Which of 8 sheets that contain oxygen has an ionisation energy of 4.43 eV, within 0.10 eV? We calculated the ionisation energy with LDA in GPAW 26.7.0, one candidate at a time.

Earlier calculations provide the mean nearest-neighbour distance for all candidates. The table lists them.

```
candidate                form  mean nearest-neighbour distance (Å)
PtO2       parallel, O over O                                2.000
ZrO2             single layer                                2.082
HfO2             single layer                                2.077
CdPb3O4          single layer                                2.250
WO2              single layer                                2.014
PbO              single layer                                2.286
CdMoTeO6         single layer                                1.842
TiO2             single layer                                1.947
```

Earlier results for sheets that contain oxygen show that those with a larger mean nearest-neighbour distance mostly have a lower ionisation energy. We used this to guide the choice.

For CdMoTeO6, the first candidate, the ionisation energy is 8.12 eV. The value is too high. The next candidate, CdPb3O4, has a larger mean nearest-neighbour distance of 2.250 Å and gives 4.40 eV. This crystal meets the target of 4.43 eV, and the search ends.